Calculations with r2SCAN, run in VASP, can tell us at which biaxial strain in the (100) plane the in-plane stress of Cu2HgI4 (I-42m) comes to 0.50 GPa, within a tolerance of 0.05 GPa. Only the following settings can be computed: -2.4, -1.2, +1.2 and +2.4 %.

The search opens at -2.4 %, with a result of -0.61 GPa. It is known that more stretching needs more tensile stress. Because the result obtained so far is too low, the next run uses -1.2 %, and it yields -0.29 GPa. Drawing a straight line through the two most recent results points to about +1.8 %. We take the closest setting, +1.2 %, and get 0.25 GPa. If the result changed in a straight line, the target would lie at about +2.3 %. The run at +2.4 %, the nearest available setting, gives 0.48 GPa. This result is within the tolerance, which brings the search to an end.